### Which of the films that contain antimony has the desired ionisation energy

Among 9 films that contain antimony, the task is to identify a crystal whose ionisation energy equals 4.9 eV within 0.1 eV. Each candidate in turn is calculated with r2SCAN in the unnamed code. The crystal structures were not relaxed with the method used for the properties but, in a preceding step, with PBE. For each candidate, the band gap is already known from earlier calculations. These values are listed below.

```
candidate	crystal structure	film	band gap (eV)
Y2Ni2BiSb(11-20)	R3m	9.1 Å	0.2
Al2Ga2InSb5(11-20)	R3m	4.5 Å	1.4
Ca2MgZn3Sb4(10-11)	–	14 Å, Mg at the surface	0.8
Ga2InSbAs2(11-20)	P3m1	6.4 Å	0.6
Ga3InSb4(11-20)	R3m	11.2 Å	0.7
Al2Ga2SbAs3(11-20)	R3m	8.3 Å	1.2
Al3InSb2P2(010)	Cm	4.2 Å	2.0
GaIn2Sb2As(010)	Cm	9.0 Å	1.1
Ga2SbAs(11-20)	R3m	6.4 Å	0.4
```

Earlier results suggest a useful rule for films that contain antimony: where the band gap is larger, the ionisation energy is mostly higher as well. The search followed this rule in choosing candidates. The first calculation is made for Y2Ni2BiSb(11-20) and gives 3.6 eV. The value falls short of the target, and the search therefore moves to a larger band gap. For Al2Ga2SbAs3(11-20), with a band gap of 1.2 eV, the result is 5.2 eV. The last two results define a straight line that reaches the target at a band gap of about 1.0 eV. Of the candidates not yet calculated, GaIn2Sb2As(010) (1.1 eV) is closest, and its result is 4.9 eV. Since this lies within the tolerance, the crystal in question is the one sought, and the search stops after three runs.